Here we look for a crystal with a density of 2.3 g/cm³, within 0.1 g/cm³, among 9 crystals that contain nitrogen. One candidate at a time is calculated with PET-OMAD-S+D3(BJ) using UPET. Before starting, here is the mean atomic mass of each candidate, which is already known.

```
candidate             mean atomic mass (u)
B2PN (Cmm2)                          16.65
AlGa3B4As4N4 (P-6m2)                 39.69
Hf3Si3N8 (Imm2)                      52.27
Sc2AlN3 (C2/m)                       26.49
ScAlN2 (P4/mmm)                      24.99
YScGa2N4 (R-3m)                      41.17
ScAl2GaB2N6 (Cm)                     22.86
YSc2N3 (I4/mmm)                      36.81
GaAlN2 (R3m)                         31.18
```

Earlier results for crystals that contain nitrogen show that those with a higher mean atomic mass mostly have a higher density. We can use this to guide the choice.

As a first try, AlGa3B4As4N4 gives 4.4 g/cm³. Because the result is too high, we choose Sc2AlN3, whose mean atomic mass of 26.49 u is lower. Its result is 4.4 g/cm³. That is too high, so next is a crystal with a lower mean atomic mass: B2PN, at 16.65 u. It gives 2.3 g/cm³. This crystal matches the target, which ends the search after three runs.